Which of the crystals that contain carbon has the density we want

Which of these 13 crystals that contain carbon has a density of 14.7 g/cm³, within 0.3 g/cm³? We'll check them one by one, using LAK in VASP. What we know going in is the mean atomic mass of every candidate:

<table>
<tr><th>candidate</th><th>structure</th><th>mean atomic mass (u)</th></tr>
<tr><td>GeC</td><td>P3m1</td><td>42.3</td></tr>
<tr><td>TiAlMo2C2</td><td>P6_3/mmc</td><td>48.5</td></tr>
<tr><td>CaAl2C2</td><td>P-3m1</td><td>23.6</td></tr>
<tr><td>Zr2HfCN2</td><td>P3m1</td><td>66.8</td></tr>
<tr><td>Rb2PtC2</td><td>P-3m1</td><td>78.0</td></tr>
<tr><td>Na2AlBC2</td><td>P-6m2</td><td>18.0</td></tr>
<tr><td>TaWCN</td><td>R3m</td><td>97.7</td></tr>
<tr><td>Nb2InC</td><td>P6_3/mmc</td><td>78.2</td></tr>
<tr><td>TaC</td><td>zinc blende</td><td>96.5</td></tr>
<tr><td>GeSnC2</td><td>P-4m2</td><td>53.8</td></tr>
<tr><td>HfMo2CN2</td><td>P3m1</td><td>68.4</td></tr>
<tr><td>Ta2NbSiC4</td><td>P3m1</td><td>66.4</td></tr>
<tr><td>Zn3FeC4</td><td>Immm</td><td>37.5</td></tr>
</table>

Earlier results on crystals that contain carbon tell us something. Mean atomic masses and densities mostly rise together there. A higher mean atomic mass points to a higher density. That guides the search.

Let's begin with Zn3FeC4. We get 6.1 g/cm³. Too low. So next we want a higher mean atomic mass. That's TaWCN, at 97.7 u. It gives 14.7 g/cm³. That matches 14.7 g/cm³. This is the one. It took two runs.